Among 10 crystals that contain nitrogen, one with a minimum direct gap of 4.70 eV, within 0.10 eV, is sought. Each candidate gets its own HSE06@PBE calculation in GPAW. Before these runs, all structures were relaxed using PBE. Candidates with their known mean atomic mass:

```
candidate      structure  mean atomic mass (u)
GaInN2             P-4m2                 53.14
HfSn2N4               Pm                 67.42
AlGaBN3           C222_1                 24.92
Zr3Ge3N8            R-3m                 43.12
GaInBN3               Cm                 39.56
YAl2In3N6             Cm                 47.61
Mg2ZnSi3N6            Cm                 23.52
MgZn3Si2Sn2N8         C2                 39.13
KNO3                 R3m                 20.22
Li16Nb2N8O           R-3                 15.74
```

The choice follows earlier results for crystals that contain nitrogen: those with a higher mean atomic mass mostly have a smaller minimum direct gap. The first candidate is GaInBN3. Its minimum direct gap comes out as 2.28 eV. To raise the result, the next crystal has a lower mean atomic mass: Li16Nb2N8O, at 15.74 u. Its calculation gives 4.68 eV. Close enough to 4.70 eV, so this crystal is the one looked for.